My goal was to find, among 17 crystals of three elements, one whose minimum direct gap comes to 2.12 eV within 0.20 eV. I ran PBE0@PBE calculations in GPAW 26.7.0 for one candidate at a time. The structures themselves come from an earlier relaxation with PBE.

These are the candidates, each with its known mean atomic mass:

\begin{tabular}{lr}
\hline
candidate & mean atomic mass (u) \\
\hline
Zn2TeS (P-4m2) & 72.60 \\
GaHO2 (Pmn2\_1) & 25.68 \\
HfSi2O6 (C222) & 36.74 \\
MgCd3S4 (Amm2) & 61.22 \\
Ga2AsP (R3m) & 61.34 \\
In2HgSe4 (I-4) & 106.59 \\
SiCO4 (C222\_1) & 17.35 \\
HfGeO4 (Pmmm) & 52.52 \\
SrZrO3 (R3m) & 45.37 \\
Lu2Si2O7 (C2/m) & 47.10 \\
TaNbO5 (C2/m) & 50.55 \\
Si3Ge3N8 (C2) & 29.59 \\
Ca3PbF8 (Pm-3m) & 39.95 \\
HfTeO4 (Cmmm) & 61.68 \\
AlGa3P4 (Amm2) & 45.01 \\
Ta2Ge2O7 (Fd-3m) & 56.29 \\
HfSiO4 (Fmmm) & 45.10 \\
\hline
\end{tabular}

Earlier results for crystals of three elements show that those with a higher mean atomic mass mostly have a smaller minimum direct gap, so I used that to guide my choice. For Ca3PbF8, my first calculation, I got 7.85 eV. Too high. Next I took In2HgSe4, whose mean atomic mass is higher (106.59 u), and got 1.94 eV. In2HgSe4 comes out at 1.94 eV, so the search ended there, after two runs in all.